Re3Te2Se2Br (single layer): finding the biaxial strain in its plane that gives the wanted ionisation energy

Here we look for a biaxial strain in its plane that brings the ionisation energy of Re3Te2Se2Br (single layer) to 5.97 eV. The tolerance is 0.01 eV. The runs use PBE in GPAW 26.7.0. Only a fixed set of settings can be run: 0, +0.5, +1 and +1.5 %.

First run: at 0 %, we get 5.91 eV. The first run sat at one end of the settings, and the value was too low. There is nowhere to go but the other way. So the next run uses +0.5 %, which gives 5.94 eV. A straight line through the last two points meets the target at roughly +1.00 %. So we try +1 % next. The result is 5.97 eV. This is close enough to the target of 5.97 eV, and we stop after three runs.